The task is to find, among 11 crystals of three elements, one whose net spin moment per atom equals 0.225 μB within 0.008 μB. Each candidate is calculated in turn with SIESTA at the vdW-DF-cx level. Prior to these calculations, all structures were relaxed using PBE+D3(BJ).

The density of states near the Fermi level of each candidate is known from earlier calculations and is listed in the following table.

```
candidate        DOS within 0.2 eV of the Fermi level (states/eV per atom)
NbReS4 (P-6m2)                                                         0.7
TiReSe4 (P-6m2)                                                        0.7
TiVCl6 (P-31m)                                                         0.7
HfVTe4 (P2/m)                                                          0.5
NbVSe4 (P-6m2)                                                         0.6
Mo2PTe2 (R-3m)                                                         1.0
VWSe4 (P-6m2)                                                          0.2
VPtSe4 (C2/m)                                                          0.4
NbVSe4 (P2/m)                                                          0.6
VSnSe4 (P2/m)                                                          0.6
VSbS4 (P3m1)                                                           0.5
```

Earlier results for crystals of three elements show that a higher density of states near the Fermi level mostly goes with a smaller net spin moment per atom. This is used to guide the choice of candidates. Starting with VSnSe4, the result is 0.132 μB. The value falls short of the target. Next, HfVTe4 is chosen for its lower density of states near the Fermi level (0.5 states/eV per atom), and 0.224 μB is obtained. This is the crystal that was sought, and the search ends after two runs.